This protocol describes a search for the biaxial strain in the (001) plane at which the minimum direct gap of Si5GeC4 (I-4) equals 1.87 eV within 0.01 eV. All runs use HSE06@PBE in GPAW 26.7.0. Before these calculations, all structures were relaxed with PBE. Each run must use one of the settings -1, -0.5, 0, +0.5 and +1 %. Other settings are not available.

The first run, at 0 %, gives 1.80 eV. The value is below the target. A single run does not show the direction, so we try +1 % next and obtain 1.93 eV. The last two runs, joined by a straight line, point to roughly +0.54 %. At +0.5 %, the nearest setting available, the result is 1.87 eV. With this, the target of 1.87 eV is met within the tolerance, and the search stops.